Finding a crystal with a chosen Fermi velocity among crystals of space group R-3m

r2SCAN calculations in VASP 6.6.1, one candidate at a time, are used to find which of 10 crystals of space group R-3m has a Fermi velocity of 4.02 ×10⁵ m/s to within 0.40 ×10⁵ m/s. The candidates and their mean nearest-neighbour distances, as found in earlier calculations, are as follows.

```
candidate  mean nearest-neighbour distance (Å)
ZrHf                                     3.182
TaCu                                     2.781
MgGeAs2                                  2.677
AgAu                                     2.897
NiPt                                     2.630
VMoC2                                    2.113
PbBi                                     3.238
TaPd                                     2.850
HfVSi2                                   2.525
NiPd                                     2.620
```

In earlier results for crystals of space group R-3m, mean nearest-neighbour distance and Fermi velocity mostly rise together: a larger mean nearest-neighbour distance goes with a higher Fermi velocity. The next candidate is chosen on that basis. The first candidate is PbBi. Its Fermi velocity comes out as 13.17 ×10⁵ m/s. Too high, so a crystal with a smaller mean nearest-neighbour distance is next: HfVSi2 (mean nearest-neighbour distance 2.525 Å). It gives 2.83 ×10⁵ m/s. Drawing a straight line through the last two results gives about 2.607 Å for the mean nearest-neighbour distance. Of those left, NiPd (2.620 Å) is nearest: 4.98 ×10⁵ m/s. After three runs, no crystal was found. The search rule and the results point to a mean nearest-neighbour distance from 2.525 Å to 2.620 Å. No remaining candidate lies in that window. Closest so far: NiPd, with 4.98 ×10⁵ m/s.